# Finding the share of P replaced by As that gives SiP2O7 (P2_1/c) the formation energy we want

Here is how I looked for the share of P replaced by As that brings the formation energy of SiP2O7 (P2_1/c) to -2.1001 eV/atom, within 0.0400 eV/atom. All runs used PBE in CP2K. The setup allows runs at 0, 25, 50, 75 and 100 %, but not at any other setting.

The first run, at 25 %, gave -1.9035 eV/atom.

The value was above the target, so I added a run at 50 % to see the direction. That gave -1.6931 eV/atom.

A linear estimate from the last two runs gives about 2 %. Running at 0 %, the nearest setting available, gave -2.1245 eV/atom.

This lands close enough to the target of -2.1001 eV/atom, and the search ended after three runs.